This section determines the strain along [100] under uniaxial stress for which AuBr (P4_2/ncm) attains a density of 8.439 g/cm³, to within 0.004 g/cm³, using PBE+D3(BJ) calculations in the unnamed code. Only the settings -4.5, -3, -1.5 and 0 % are available for the runs.

The initial run is made at 0 % and gives 8.415 g/cm³. Stretching a crystal usually lowers its density, as is known from physics. With the current value too low, this fixes the side on which the next setting lies, and -3 % was therefore run. Its result was 8.463 g/cm³.

A straight line through the last two results reaches the target at about -1.5 %. The nearest available setting is -1.5 %, which gives 8.439 g/cm³. This is close enough to the target to end the search, which took three runs in total.

The table below lists all of the runs described above, in the order in which they were carried out.

```
strain (%)  density (g/cm³)
0                     8.415
-3                    8.463
-1.5                  8.439
```